**Tuning the mean nearest-neighbour distance of ZnSe2 (Pa-3) by strain along [110] under uniaxial stress**

For ZnSe2 (Pa-3), the mean nearest-neighbour distance depends on the strain along [110] under uniaxial stress. This search finds the strain along [110] under uniaxial stress that gives a mean nearest-neighbour distance of 2.4498 Å, within 0.0008 Å. The calculations are done with PBEsol in VASP. Only the settings -3, -2, -1 and 0 % are available for runs.

The first run is at 0 %. It gives 2.4605 Å.

The current value is too high. It is known that stretching a crystal usually moves its atoms apart. The search therefore moves to -2 %, which gives 2.4497 Å. The target of 2.4498 Å is reached within the tolerance. The search stops after two runs.